At what biaxial strain in the (0001) plane does the volume per atom of PtSnS4 (P3m1) equal 20.49 Å³ to within 0.02 Å³? This is determined by PBE+D3(BJ) calculations in VASP. Only the settings -0.8, 0, +0.8 and +1.6 % can be computed.

Starting at +1.6 %, the result is 20.79 Å³. The setting +0.8 % is chosen next, since the value so far is too high and stretching a crystal usually gives it more volume. The calculation at +0.8 % gives 20.64 Å³. A straight line through the two most recent runs puts the target at roughly 0.00 %. The next run uses 0 %, the closest possible setting, and yields 20.49 Å³. With this result the target of 20.49 Å³ is reached within the tolerance, and the search stops.